We search for the share of Zr replaced by Ta that brings the density of states near the Fermi level of Zr5Te4 (I4/m) to 0.534 states/eV per atom. The tolerance is 0.005 states/eV per atom. All runs use r2SCAN in VASP 6.6.1. Runs are possible only at 0, 4, 6.67 and 10 %.

We start at 4 %. The result is 0.592 states/eV per atom. Too high so far. To find the direction, we try 6.67 %. The result is 0.567 states/eV per atom. A straight line through the two latest points suggests 10.2 %. Running at 10 %, as close as the settings allow, gives 0.533 states/eV per atom. This falls within the tolerance of the target value, 0.534 states/eV per atom. The search ends after three runs.

The table below lists all runs in the order they were made.

```
share replaced (%),DOS within 0.4 eV of the Fermi level (states/eV per atom)
4,0.592
6.67,0.567
10,0.533
```